11 crystals that contain lithium. Looking for a minimum direct gap of 2.601 eV (within 0.080 eV). One calculation per candidate, rev-vdW-DF2 in CP2K 2026.2.

Mean atomic mass for all candidates, known beforehand:

| candidate | mean atomic mass (u) |
|---|---|
| Li5PS4Cl2 (Amm2) | 22.07 |
| LiCl (rock salt) | 21.20 |
| KLiTe (P6_3/mmc) | 57.88 |
| LiAlTe2 (R3m) | 72.28 |
| BaLiP (P-6m2) | 58.41 |
| LiAuH2S2 (Pm) | 45.01 |
| Li2PtO2 (Immm) | 48.19 |
| LiBS2 (I-42d) | 20.47 |
| LiInSeS (I2_12_12_1) | 58.20 |
| Li3N (ReO3 type) | 8.71 |
| LiNbO3 (R-3c) | 29.57 |

For crystals that contain lithium, a higher mean atomic mass mostly goes with a smaller minimum direct gap. That is from earlier results. We use it to pick the next candidate.

First calculation, LiCl: 6.316 eV.

Too high. Next comes BaLiP, whose mean atomic mass is higher at 58.41 u. Its result is 0.621 eV.

Linear estimate: mean atomic mass near 45.47 u. Nearest remaining candidate is LiAuH2S2, at 45.01 u. Got 0.694 eV.

Too low a result points to a lower mean atomic mass, and Li5PS4Cl2, at 22.07 u, is calculated next, yielding 2.629 eV.

The crystal we looked for is found. The search ends.